Setting the strain normal to the plane of ZnS (wurtzite) through the choice of biaxial strain in the (0001) plane

At which biaxial strain in the (0001) plane does the strain normal to the plane of ZnS (wurtzite) come to 1.625 %, within 0.300 %? This is determined with Stillinger-Weber in LAMMPS. Calculations are available only at -2.4, -1.2, +1.2 and +2.4 %.

A first run at +2.4 % gives −2.570 %.

The current value is too low, and a crystal that is stretched in a plane usually gets thinner across it. Accordingly, −1.2 % is tried next and yields 1.438 %. This is within tolerance of the target, and the search ends.